We look for the biaxial strain in the (010) plane at which Si3Ge3N8 (C2) has a density of 4.512 g/cm³, within 0.005 g/cm³, and run MACE-MPA-0 calculations in MACE 0.3.16 to find it. We can run the calculations only at 0, +0.75, +1.5 and +2.25 %.

The first run, at +2.25 %, gives 4.480 g/cm³. With the value too low, we turn to +0.75 %, because stretching a crystal usually lowers its density. This run gives 4.547 g/cm³. The linear estimate from the last two runs points to about +1.53 %, so we run the nearest setting, +1.5 %, and get 4.513 g/cm³. This meets the target of 4.512 g/cm³ within the tolerance, which ends the search after three runs.